The mean nearest-neighbour distance of 8 crystals that contain oxygen is calculated one by one with MACE-MPA-0 in MACE until one comes within 0.0100 Å of 2.2034 Å.

The candidates are listed below together with their known mean atomic masses.

```
candidate,structure,mean atomic mass (u)
Al3AsP2O12,C2,22.77
BaCaHf2O6,I4mm,63.04
Ti2SnPbO6,P4/mmm,51.76
ScIn2Cu3O6,P-3m1,46.77
NaInO,P4_222,51.27
TiTaNb2O8,Pm,45.22
TaInPb2O6,P4/mmm,80.62
BiSbSeO2,Cmmm,88.34
```

Earlier results for crystals that contain oxygen show that those with a higher mean atomic mass mostly have a larger mean nearest-neighbour distance. This guides the choice of the next candidate. The first result is that of Al3AsP2O12: 1.6199 Å. The result is too low. Turning to a higher mean atomic mass, the next candidate is TaInPb2O6 (80.62 u), which gives 2.1778 Å. According to a straight line through the last two results, a mean atomic mass of about 83.27 u should meet the target. The closest of the remaining crystals is BiSbSeO2, with 88.34 u, which gives 2.4555 Å. The search stops without a match. Based on the values obtained so far, a suitable crystal would need a mean atomic mass from 80.62 u to 88.34 u, and no remaining candidate has one in that range. Of the crystals computed, TaInPb2O6 came nearest, with 2.1778 Å.